**Finding the biaxial strain in the (001) plane at which InBi3Se3S3 (R3m) reaches a target minimum direct gap**

At which biaxial strain in the (001) plane does the minimum direct gap of InBi3Se3S3 (R3m) reach 0.61 eV, within 0.01 eV? This section answers the question with PBE+D3(BJ) calculations in Quantum ESPRESSO. Calculations are available only at -2, -1, 0, +1 and +2 %.

A first calculation at 0 % yields 0.46 eV.

The result lies below the target. To find out which way to move, a second run is made at -1 %, giving 0.53 eV.

A linear estimate from the last two runs places the target near -2.1 %. The closest setting that can be used is -2 %, and it yields 0.61 eV.

The result is close enough to 0.61 eV to lie within the tolerance, so the search stops here.